**Tuning the minimum direct gap of Ga8As7P (Cm) by shear strain between [001] and [010]**

We determine the shear strain between [001] and [010] for which the minimum direct gap of Ga8As7P (Cm) equals 0.21 eV within 0.01 eV, and we do so by running PBE calculations in VASP. Only the settings 0, +1.8, +3.6 and +5.4 % are open to us for calculations.

The first run, at 0 %, gives 0.30 eV. I start at one end of the range, and the result is too high. This leaves settings on one side only. With +3.6 %, the value becomes 0.20 eV.

The search stops here, with two runs in total, because this value matches 0.21 eV closely enough. An interpolation between the runs gives about +3.24 % as the setting for exactly 0.21 eV.